To find which of 14 crystals of four elements reaches a minimum direct gap of 1.360 eV within 0.100 eV, we ran BLYP calculations in SIESTA 5.4.2, one candidate at a time. Before these calculations, all structures had already been relaxed with r2SCAN. We used the known mean atomic mass of the candidates, listed here.

\begin{tabular}{lr}
\hline
candidate & mean atomic mass (u) \\
\hline
Ba2TaAlO6 (Fm-3m) & 57.86 \\
ZrHfSi2O8 (Imm2) & 37.82 \\
SrCaTi2O6 (I-42m) & 31.94 \\
HfSi2SnO8 (Imm2) & 40.11 \\
Zr2HfGeO8 (Cm) & 46.80 \\
Ba2TaBiO6 (Fm-3m) & 76.06 \\
HfSi2PbO8 (Imm2) & 47.49 \\
HfSi2GeO8 (P3m1) & 36.27 \\
LaYSc2O6 (R32) & 41.37 \\
Ba3TiSn2O9 (P4/mmm) & 56.08 \\
Zr2SiGeO8 (Cm) & 34.26 \\
SrAgSCl (P4/nmm) & 65.75 \\
MgZnCd2S4 (P3m1) & 55.34 \\
SrCaCd4As4 (C2/m) & 87.70 \\
\hline
\end{tabular}

We used a trend from earlier results for crystals of four elements: those with a higher mean atomic mass mostly have a smaller minimum direct gap.

We started with Zr2SiGeO8, which gave 3.587 eV. This was too high, so a crystal with a higher mean atomic mass came next: SrAgSCl, whose mean atomic mass is 65.75 u. It gave 1.383 eV. So this was the crystal in question, found after two runs.